## Picking a candidate from crystals of space group Pmmn by formation energy

Among 10 crystals of space group Pmmn, we want one whose formation energy is −1.10 eV/atom, within 0.10 eV/atom. The formation energy is calculated for each candidate in turn, with LDA in Quantum ESPRESSO.

Earlier calculations give the following mean nearest-neighbour distance for each candidate.

```
candidate  mean nearest-neighbour distance (Å)
ZrTiO4                                    1.98
ZrGeO4                                    1.94
AlNi                                      2.44
Ni3Mo                                     2.45
ScAlN2                                    2.06
Ti3AlCu2                                  2.57
ScInN2                                    2.22
ZrHfO4                                    2.06
Ag2PdSn                                   2.76
ZrSiO4                                    1.87
```

The choice is guided by earlier results for crystals of space group Pmmn, where a larger mean nearest-neighbour distance usually came with a higher formation energy. For the first candidate, ZrSiO4, the formation energy is −3.02 eV/atom. The result is below target, so a larger mean nearest-neighbour distance is called for. ScInN2 has 2.22 Å and comes out at −1.15 eV/atom. This is the crystal we were looking for, so the search stops after two runs.